Using rigid-ion Morse in LAMMPS 22 Jul 2025, we looked for the biaxial strain in the (0001) plane at which the volume per atom of SiSn3O8 (R-3) comes to 10.52 Å³, allowing a deviation of 0.02 Å³. The available runs are restricted to 0, +0.8, +1.6 and +2.4 %, and intermediate settings were not computed.

The search began at 0 %, where the value is 10.28 Å³. It is known that stretching a crystal usually gives it more volume. As the value so far is too low, the search turned to +1.6 %, where the result was 10.53 Å³. That settles it: +1.6 % gives 10.53 Å³, which meets the target.